Our goal is an elastic constant C11 of 151 GPa, within 10 GPa, and the candidates are 14 crystals of space group R-3m that contain oxygen. Each is calculated separately with SevenNet-0 using SevenNet 0.13.0. Before the search begins, it helps to recall the formation energy of each candidate, which earlier calculations have already provided. These values are given in the following table.

| candidate | formation energy (eV/atom) |
|---|---|
| ScZn2Al3O8 | -2.70 |
| Cs2Sc2SO3 | -2.46 |
| Zr3NbO8 | -3.06 |
| Mg2Sc3GaO8 | -3.01 |
| In2TeO | -0.46 |
| KAsO2 | -1.05 |
| Cu3AgO2 | -0.38 |
| Zn2AlIn3O8 | -1.77 |
| Ca2AuBrO2 | -2.08 |
| ScAuO2 | -2.27 |
| Ca2TeO | -2.01 |
| Ba2Pt3O8 | -1.25 |
| Zn2Al3InO8 | -2.33 |
| Mg2Al3GaO8 | -2.80 |

The choice of candidates is guided by what earlier results show for crystals of space group R-3m that contain oxygen, namely that those with a higher formation energy mostly have a lower elastic constant C11. For the first candidate, Zn2Al3InO8, the elastic constant C11 is found to be 282 GPa. Because the last value is too high, the next candidate should have a higher formation energy. Ba2Pt3O8, at -1.25 eV/atom, is chosen and yields 145 GPa. Because this result meets the target of 151 GPa within the tolerance, this crystal is the one the search was after.